Among 12 films with (100) faces that contain sulfur, one with an electron affinity of 3.40 eV is sought, within 0.10 eV. The electron affinity comes from PBE runs in SIESTA 5.4.2, one candidate after the other. The structures used here are PBEsol relaxations. Earlier calculations give the band gap of each candidate:

```
candidate,crystal structure,film,band gap (eV)
Sr2MgB2S6(100),C2/m,14.5 Å,1.5
MgHg2Te2S(100),Imm2,6.7 Å,0.9
LiGaSeS(100),Pmn2_1,3.9 Å,2.5
Zn5Te2S3(100),C2,4.5 Å,2.5
Zn2SeS(100),Pmn2_1,7.8 Å,2.8
ZnCd2S3(100),C2,18.0 Å,1.9
Zr3S2O4(100),–,"8 Å, S at the surface",1.4
Cd5TeSe2S2(100),I-4m2,6.5 Å,1.4
TiCdCu2S4(100),I-42m,10.9 Å,0.8
GaInS2(100),Pmn2_1,7.6 Å,1.1
Si5S2O8(100),–,"10 Å, S at the surface",0.7
RbLiS(100),P4/nmm,8.7 Å,2.5
```

For films with (100) faces that contain sulfur, earlier results link a larger band gap to a smaller electron affinity in most cases, which helps pick the next candidate.

1. First: Si5S2O8(100). Result: 3.62 eV.
2. The last result is too high. A larger band gap points to TiCdCu2S4(100) (0.8 eV), which gives 5.52 eV.
3. TiCdCu2S4(100) goes against the rule of thumb: its result lies further from the target. The band gap alone does not decide. The search goes on. Since the value is too high, ZnCd2S3(100) is tried next for its larger band gap of 1.9 eV. It gives 4.13 eV.
4. Since the value is too high, LiGaSeS(100) is tried next for its larger band gap of 2.5 eV. It gives 3.37 eV.

That matches 3.40 eV within the tolerance. The search stops after four runs.